We look for the isotropic strain at which Nb (bcc) has a pressure of 3 GPa, within 1 GPa, and run r2SCAN calculations in the unnamed code to find it. Runs exist only at the following settings: -3, -2.5, -2, -1.5, -1 and -0.5 %.

The first run, at -1 %, gives 6 GPa.

So far the result is too high. Because compressing the lattice raises the pressure, the next run uses -0.5 % and obtains 3 GPa. That matches the target of 3 GPa within the tolerance, and the search ends after two runs.